Matching a prescribed formation energy within a set of crystals of space group C2

I want to find, among 13 crystals of space group C2, one with a formation energy of −1.57 eV/atom, within 0.06 eV/atom. I compute the candidates one after another with r2SCAN in the unnamed plane-wave code. Known beforehand is the mean atomic mass of each candidate, as listed here:

| candidate | mean atomic mass (u) |
|---|---|
| AlGaP2S8 | 35 |
| Zn6TeS5 | 57 |
| Mg6TeS5 | 36 |
| GeC2O6 | 21 |
| Si3Ge | 39 |
| Ag5Sn | 110 |
| K4TiCO6 | 26 |
| Mg2Cd2HgSe5 | 87 |
| Zn2Ge2SbP3 | 61 |
| Mg2Cd2HgTeSe4 | 92 |
| Cu5Sn | 73 |
| Cu2B2SeS3 | 40 |
| Au5Sn | 184 |

Among crystals of space group C2, a higher mean atomic mass has mostly gone with a higher formation energy in earlier results. I let this guide my choice. My first calculation is for K4TiCO6. It gives −2.14 eV/atom. Too low. The next candidate has a higher mean atomic mass: Zn2Ge2SbP3 (61 u). The result is −0.19 eV/atom. The linear estimate points to a mean atomic mass of about 36 u. I take Mg6TeS5, whose mean atomic mass of 36 u is nearest among the remaining ones, and get −1.54 eV/atom. This is the crystal sought. The search is complete.